**Selecting among crystals that contain silicon by band gap**

The search covers 10 crystals that contain silicon for a band gap of 3.51 eV ± 0.40 eV. Each candidate is calculated separately with DD-RSH-CAM in VASP. Before the calculations, each structure was relaxed with HSE06.

The candidates, with their known mean atomic mass:

```
candidate           mean atomic mass (u)
SiO2 (P3_221)                       20.0
Cd4SiGeO8 (P2/m)                    48.5
Ga2SiS (I-42d)                      49.9
SiO2 (P6_322)                       20.0
CdSiP2 (I-42d)                      50.6
SnSiO4 (P6_3)                       35.1
HfCd4SiO8 (P2/m)                    56.0
ZnSiAs2 (I-42d)                     60.8
SiGe (zinc blende)                  50.4
SiSn3O8 (P3)                        42.7
```

In earlier results for crystals that contain silicon, the mean atomic mass and the band gap mostly move in opposite directions. A candidate with a higher mean atomic mass is therefore expected to have a smaller band gap.

Starting with Ga2SiS, the calculated band gap is 1.99 eV. SiSn3O8 follows, chosen for its lower mean atomic mass of 42.7 u. Result: 6.95 eV. A straight line through the last two results puts the target at a mean atomic mass of about 47.7 u. Closest among those left is Cd4SiGeO8 (48.5 u), which gives 3.25 eV. This is close enough to 3.51 eV. The crystal sought has been found after three runs.